Screening crystals of space group Fm-3m for a target maximum zone-centre phonon frequency without LO shift

Problem: find a crystal among 13 crystals of space group Fm-3m with a maximum zone-centre phonon frequency without LO shift of 271.85 cm⁻¹, within 30.00 cm⁻¹. Method: calculate the maximum zone-centre phonon frequency without LO shift with PBE in SIESTA, candidate by candidate. The following table gives the known mean atomic mass for each candidate.

```
candidate  mean atomic mass (u)
Ag3Mo                     104.9
CoCu3                      62.4
Mg2ZrSnO6                  35.5
Cu3Ir                      95.7
Ba2YNbO6                   55.2
Li3Bi                      57.4
Li3Ag                      32.2
ZrGe2SnO6                  45.1
K2NbBiO6                   47.6
Cu3Ru                      72.9
Sr2MgBiO6                  50.5
Ta3Nb                     158.9
Ba2HfTiO6                  59.7
```

Among crystals of space group Fm-3m, a higher mean atomic mass mostly goes with a lower maximum zone-centre phonon frequency without LO shift, according to earlier results. We use this to choose the next candidate.

1. For the first candidate, Li3Ag, the calculation gives 389.45 cm⁻¹.
2. The result is above the target. We therefore turn to a crystal with a higher mean atomic mass, namely K2NbBiO6 (47.6 u), and obtain 710.07 cm⁻¹.
3. For K2NbBiO6, the value went the wrong way, contrary to the rule of thumb. The mean atomic mass clearly does not decide everything, and we go on. Since the value is too high, we choose Cu3Ir, whose mean atomic mass is higher, at 95.7 u. Its result is 221.54 cm⁻¹.
4. The result is below the target. We therefore turn to a crystal with a lower mean atomic mass, namely Cu3Ru (72.9 u), and obtain 224.01 cm⁻¹.
5. Since the value is too low, we choose CoCu3, whose mean atomic mass is lower, at 62.4 u. Its result is 255.64 cm⁻¹.

This is the crystal we were looking for, so the search ends here.